Search over strain along [0001] under uniaxial stress for the target volume per atom of Pt (hcp)

The task is to determine the strain along [0001] under uniaxial stress that brings the volume per atom of Pt (hcp) to 15.90 Å³ within 0.01 Å³. All runs use MACE-MPA-0 in MACE. The set of permitted settings is -1.5, -0.75, 0, +0.75 and +1.5 %. Runs outside this set are not possible.

At +1.5 %, the first result is 15.97 Å³. Value so far: too high. Known behaviour: stretching a crystal usually gives it more volume. Next setting: 0 %, result 15.87 Å³.

By a linear estimate, the target lies at about +0.45 %. Running at the nearest available setting, +0.75 %, gives 15.92 Å³. The results for the adjacent settings 0 % and +0.75 % enclose 15.90 Å³, yet each lies outside the tolerance. The closest result belongs to +0.75 % and amounts to 15.92 Å³. Joining the two results by a straight line gives an estimate of about +0.45 % for the target.